# Screening films that contain aluminium for a target surface energy

This search looks for a crystal with a surface energy of 1.037 J/m², within 0.020 J/m², among 10 films that contain aluminium. The surface energy is calculated with EAM in LAMMPS, one candidate at a time.

The following table lists the mean nearest-neighbour distance of each candidate. These values come from earlier calculations.

```
candidate      crystal structure    film  mean nearest-neighbour distance (Å)
Ti2AlCu(001)              P2_1/m  22.5 Å                                 2.66
Al2CoNi2(010)               Imm2   3.5 Å                                 2.52
AlAg(10-11)                 R-3m   7.7 Å                                 2.79
TiAl(100)                 P4/nmm   7.0 Å                                 2.71
AlCu5(001)                  P2/m   6.3 Å                                 2.55
AlCuAg(11-20)               P3m1   4.2 Å                                 2.61
Al4Cu(001)                  Immm   7.0 Å                                 2.66
Al2Ni(11-20)               P-3m1   8.3 Å                                 2.46
AlNiCu(11-20)               P3m1   4.0 Å                                 2.52
TiAl2(010)                  Cmmm   6.1 Å                                 2.79
```

For films that contain aluminium, earlier results show a trend. Where the mean nearest-neighbour distance is larger, the surface energy is mostly lower. The choice of candidates follows this trend. The search begins with Al2CoNi2(010), which gives a surface energy of 2.480 J/m². The value exceeds the target. A crystal with a larger mean nearest-neighbour distance is chosen next: AlAg(10-11), at 2.79 Å. It gives 1.048 J/m². This crystal meets the tolerance. The search among candidates is complete.